Which of 13 crystals of space group R3 that contain oxygen has a band gap of 4.4 eV, within 0.2 eV? The band gap is calculated with PBEsol in VASP, one candidate at a time. Earlier calculations give the formation energy for every candidate. The values are as follows.

```
candidate   formation energy (eV/atom)
WSn3Pb3O12                      -1.609
Sc3BiO6                         -3.016
CrCuSn2O6                       -1.474
ScAl2BiO6                       -2.747
Ti3VO6                          -2.889
LiAgIr2O6                       -0.799
MgCu2WO6                        -1.624
CsCdP3O6                        -1.779
YScO3                           -3.566
Li2TaPO6                        -2.442
HfCdCuSnO6                      -1.844
NaLiTiMoO6                      -2.420
La5ScO9                         -3.500
```

The choice is guided by earlier results for crystals of space group R3 that contain oxygen. In these, a higher formation energy mostly accompanies a smaller band gap.

The search starts with LiAgIr2O6, which gives 0.0 eV.

A value below the target calls for a lower formation energy. The choice is Sc3BiO6, whose formation energy is -3.016 eV/atom, and its result is 3.0 eV.

The value lies below the target. Next comes YScO3, which has a lower formation energy, namely -3.566 eV/atom, and gives 4.3 eV.

This crystal fulfils the condition. The search ends after three runs.